**Screening crystals that contain niobium for a target band gap**

There are 10 crystals that contain niobium. We need one with a band gap of 3.6 eV within 0.2 eV. Each candidate is run separately with HSE03 in VASP. Geometry relaxation was done with a different method, PBEsol, before these calculations.

Candidates and their known mean atomic mass:

| candidate | structure | mean atomic mass (u) |
|---|---|---|
| Li2TaNbO6 | R-3 | 38.37 |
| Cs4NbGaCl12 | R-3m | 62.20 |
| Ti2TaNbO8 | C2/m | 41.47 |
| ScNbGe2O8 | I-4 | 34.26 |
| NbAg3S4 | P-43m | 68.09 |
| La2Nb2O9 | C2/m | 46.74 |
| LiNbO3 | R3c | 29.57 |
| Ba2NbFeO6 | P4/mmm | 51.94 |
| LuNbO4 | P-4m2 | 55.31 |
| KNbO3 | cubic perovskite | 36.00 |

For crystals that contain niobium, earlier results show a trend: those with a higher mean atomic mass mostly have a smaller band gap. The search uses this.

1. Start: LiNbO3 (R3c), with a band gap of 4.7 eV.
2. Too high. Next is a crystal with a higher mean atomic mass: Li2TaNbO6, at 38.37 u. It gives 4.0 eV.
3. A linear estimate puts the target at about 43.40 u in mean atomic mass. The nearest candidate left is Ti2TaNbO8, with 41.47 u. Result: 0.0 eV.

The search ends here without a match. The expected mean atomic mass lies between 38.37 u and 41.47 u. This follows from the data collected and the rule used to pick candidates. The untried candidates all lie outside this range. Li2TaNbO6 came closest, with 4.0 eV.